This record addresses the following question: at which pressure does the elastic constant C12 of CaO (rock salt) reach 72.39 GPa, within 1.00 GPa? The answer is determined by calculations with PBEsol in Quantum ESPRESSO. Calculations are available only at the following settings: 0, 4, 8, 12 and 16 GPa.

At 16 GPa, the initial calculation yields 83.48 GPa. The search began at the end of the range of settings. That result exceeded the target, which leaves settings in only one direction. Accordingly, 8 GPa followed, with a result of 71.73 GPa. The result is close enough to 72.39 GPa, so no further runs are needed. The search took two runs.